**A search over crystals that contain nitrogen for a given elastic constant C44**

The task is to pick out, from 13 crystals that contain nitrogen, a crystal whose elastic constant C44 is 163 GPa within 2 GPa. Each candidate is calculated in turn with PBEsol, using the unnamed plane-wave code.

From earlier calculations, the volume per atom of each candidate is already known. Here they are:

\begin{tabular}{lr}
\hline
candidate & volume per atom (Å³) \\
\hline
ScInN2 (P4/mmm) & 11.9 \\
YAlN2 (P-6m2) & 13.8 \\
HfV3N4 (Pm-3m) & 9.3 \\
TiVMo2N4 (P3m1) & 9.4 \\
Sc4GaN5 (I4/m) & 10.9 \\
YGaInN3 (P3m1) & 12.1 \\
Ti3NbCN3 (P4mm) & 9.8 \\
HfTi2N3 (I4/mmm) & 10.1 \\
TaVN (P3m1) & 11.8 \\
Hf4CN3 (I4/mmm) & 11.6 \\
Ti4CN2 (I-4m2) & 10.8 \\
HfGe5N8 (R-3m) & 10.6 \\
Mg2SiGeN4 (I-4) & 11.2 \\
\hline
\end{tabular}

Among crystals that contain nitrogen, a larger volume per atom has mostly gone with a lower elastic constant C44 in earlier results. That helped decide which candidate to try.

The first candidate was HfTi2N3, with an elastic constant C44 of 146 GPa.

Too low, so the search moved to a smaller volume per atom. The next candidate, TiVMo2N4 with 9.4 Å³, gave 237 GPa.

The linear estimate from the last two results is a volume per atom of about 10.0 Å³. The remaining candidate nearest to that is Ti3NbCN3, at 9.8 Å³, and it gave 164 GPa.

Since that is close enough to 163 GPa, this crystal is the one the search was meant to find, and the search ends after three runs.